Searching over biaxial strain in the (001) plane for a target volume per atom in Sc6AlHgC2 (P4/mmm)

The task is to find the biaxial strain in the (001) plane at which Sc6AlHgC2 (P4/mmm) has a volume per atom of 17.48 Å³. A result within 0.03 Å³ counts. We use PBEsol in Quantum ESPRESSO. The available settings are -2.25, -1.5, -0.75 and 0 %. No values in between can be computed here.

We start at 0 %. The result is 17.89 Å³. Physics tells us that stretching a crystal usually gives it more volume. The value is too high, so we step to −1.5 %. The result is 17.48 Å³. The result lies within the tolerance. The search is over after two runs.